Task: find the strain along [001] under uniaxial stress at which the transverse strain of Mg2SiO4 (Imma) reaches 0.266 %, within 0.030 %. We answer this with rigid-ion Morse calculations in LAMMPS 22 Jul 2025. Pick the setting from this list: -1, -0.5, +0.5 and +1 %. Other values cannot be run.

First we calculate at −0.5 %. This gives 0.132 %. The value so far is too low. Since a crystal that is stretched in one direction usually shrinks across it, we move to −1 %. It gives 0.266 %. That meets the target of 0.266 %. No more runs are needed.